The aim here is to find, among 8 crystals that contain aluminium, one with a density of 13.690 g/cm³ to within 0.300 g/cm³. Each candidate is calculated in turn using AM05+SOC in VASP 6.6.1.

Below we list the mean atomic mass, which is already available for all candidates.

| candidate | structure | mean atomic mass (u) |
|---|---|---|
| Al2PtRu | P4/mmm | 88 |
| AlB3N4 | P-43m | 14 |
| AlIr | CsCl type | 110 |
| AlNi | CsCl type | 43 |
| AlIn3N4 | P-43m | 53 |
| AlPt | CsCl type | 111 |
| Al2PtMo | P4/mmm | 86 |
| Al2PtW | P4/mmm | 108 |

Earlier results for crystals that contain aluminium show that those with a higher mean atomic mass mostly have a higher density, which helps guide the choice here.

The search opens with AlIn3N4, and its density is 6.304 g/cm³.

The value falls short, so we move to AlIr, with a higher mean atomic mass of 110 u, and obtain 13.653 g/cm³.

That settles it: this is the crystal the search set out to find.